Which of 12 crystals of four elements has an effective electron mass of 0.83 mₑ, within 0.03 mₑ? The effective electron mass is calculated with optB86b-vdW in VASP for one candidate at a time. Geometry relaxation was done separately, with r2SCAN.

Band gap from earlier calculations, by candidate:

<table>
<tr><th>candidate</th><th>band gap (eV)</th></tr>
<tr><td>BaCaTi2O6 (P4/mmm)</td><td>1.81</td></tr>
<tr><td>CsRbPb2Br6 (Pmn2_1)</td><td>2.80</td></tr>
<tr><td>BaSrTi2O6 (Cm)</td><td>2.06</td></tr>
<tr><td>CsSnI2Br (P4/mmm)</td><td>0.37</td></tr>
<tr><td>HfSi2GeO8 (Pmmm)</td><td>1.79</td></tr>
<tr><td>BaCaHf2O6 (I-42m)</td><td>4.16</td></tr>
<tr><td>GeSn2Te2Se (P3m1)</td><td>0.37</td></tr>
<tr><td>Al3In2As3P2 (R3m)</td><td>0.90</td></tr>
<tr><td>Si2GeSnO8 (Pmmm)</td><td>2.52</td></tr>
<tr><td>Sr2HfTiO6 (Amm2)</td><td>2.53</td></tr>
<tr><td>TaNb2AsO10 (Pm)</td><td>0.35</td></tr>
<tr><td>AlIn2As2P (Imm2)</td><td>0.50</td></tr>
</table>

The choice relies on earlier results for crystals of four elements: where the band gap is larger, the effective electron mass is mostly larger.

Candidate 1, CsRbPb2Br6: effective electron mass 0.65 mₑ.

That is too low. Next comes a crystal with a larger band gap: BaCaHf2O6, at 4.16 eV. It gives 0.83 mₑ.

With a target of 0.83 mₑ, this crystal meets the criterion, and no further crystals are needed.